Our goal is a crystal with a lattice parameter a of 6.317 Å, within 0.020 Å, among 9 crystals of space group P6_3/mmc that contain fluorine. With PBE+U in VASP, we calculate one candidate at a time until we find one. The following table shows the known mean atomic mass of all candidates.

\begin{tabular}{lr}
\hline
candidate & mean atomic mass (u) \\
\hline
Cs3Ni2F9 & 49.08 \\
Cs3V2F9 & 47.97 \\
K3Mn2NiF9 & 30.46 \\
CsRb2Mn2F9 & 41.76 \\
Rb3MgMn2F9 & 37.44 \\
K3Cr2F9 & 28.02 \\
Cs2RbCr2F9 & 44.73 \\
Rb3Mn2FeF9 & 39.54 \\
Rb3MnCo2F9 & 40.01 \\
\hline
\end{tabular}

The choice of candidates is guided by earlier results for crystals of space group P6_3/mmc that contain fluorine, in which a higher mean atomic mass mostly comes with a larger lattice parameter a.

1. As a first candidate we take K3Cr2F9, which gives 5.909 Å.
2. The result lies below the target. Following the rule of thumb, we pick a crystal whose mean atomic mass is higher, namely Cs2RbCr2F9 (44.73 u), and obtain 6.274 Å.
3. From the last two results, a linear estimate gives a mean atomic mass of roughly 46.70 u. Among the candidates left, Cs3V2F9 is nearest with 47.97 u. The result is 6.450 Å.

After three runs, the search ends without a match. Judging by the results so far and the rule that guided the search, the crystal we want should have a mean atomic mass between 44.73 u and 47.97 u, yet none of the untried candidates falls in that range. The closest result was that of Cs2RbCr2F9, at 6.274 Å.